Here is our question. At which thickness of a film with (100) faces does the work function of SrAl4 (I4/mmm) reach 3.62 eV, within 0.01 eV? We answer it with LDA calculations in SIESTA. The structures used here were not relaxed with the same method. They were relaxed beforehand with r2SCAN. Keep in mind that only a few settings are available. They are 6.6, 8.8, 11 and 13.2 Å.

First we try 13.2 Å. We obtain 3.38 eV. A result that is too low at the outermost setting leaves only one direction open. The subsequent run therefore used 11 Å, for which the value was 3.43 eV. The last step went the right way. It did not go far enough. So we continue to 8.8 Å, which gives 3.45 eV. The direction was correct, but the step was too small. So we try 6.6 Å. The result is 3.62 eV. We have hit the target within the tolerance. The search is over.

Let us gather all the runs in one place. The table below shows them in the order they were made.

```
thickness (Å),work function (eV)
13.2,3.38
11,3.43
8.8,3.45
6.6,3.62
```